### Finding the biaxial strain in the (001) plane that brings GaCuSe2 (I-42d) to a chosen density

To find where the density of GaCuSe2 (I-42d) comes to 5.800 g/cm³, within 0.007 g/cm³, we vary the biaxial strain in the (001) plane and calculate each setting with LDA in GPAW. Each candidate setting must come from this list: -1.5, -0.75, 0, +0.75 and +1.5 %.

A first calculation at -1.5 % yields 5.834 g/cm³. The value so far is too high. Since stretching a crystal usually lowers its density, the next run moves to 0 %, which gives 5.764 g/cm³. A straight line through the last two runs reaches the target at about -0.77 %. The nearest available setting is -0.75 %, and it gives 5.798 g/cm³. That is within the tolerance, so the search stops here.

The table that follows brings the runs together in the order in which we performed them.

<table>
<tr><th>strain (%)</th><th>density (g/cm³)</th></tr>
<tr><td>-1.5</td><td>5.834</td></tr>
<tr><td>0</td><td>5.764</td></tr>
<tr><td>-0.75</td><td>5.798</td></tr>
</table>